Task: find the share of S replaced by Br at which CdHgS2 (P3m1) has a lattice parameter c of 6.8005 Å, within 0.0050 Å. The runs use PBEsol in Quantum ESPRESSO 7.5. We can run the calculation at 0, 5.56, 12.5 and 25 % only.

First run: 25 %. Result: 6.9836 Å. The first value was too high, and it came from an end setting. Only one direction is open. The next run uses 5.56 % and gives 6.7893 Å. The target lies between the results at 5.56 % and 25 %. So the next run is at 12.5 %, between them. It gives 6.8028 Å. The value lies within the tolerance, so we stop. Interpolation between the runs puts exactly 6.8005 Å at about 11.32 %.